The aim here is to find the share of Cl replaced by I for which BiSCl (Pnma) has a lattice parameter a of 8.4226 Å, within 0.0060 Å, using PBE+D3(BJ) calculations in CP2K. Runs are limited to 0, 25, 50, 75 and 100 %, and no intermediate settings are available.

We begin at 25 %, which gives 8.1757 Å. As the result is too low and the direction of change is not yet known, a second calculation follows at 0 %. It yields 7.7970 Å. From the last two runs, a linear estimate puts the target at roughly 41 %. The run at 50 %, the nearest available setting, gives 8.4243 Å. This agrees with the target of 8.4226 Å within the tolerance, and the search ends after three runs.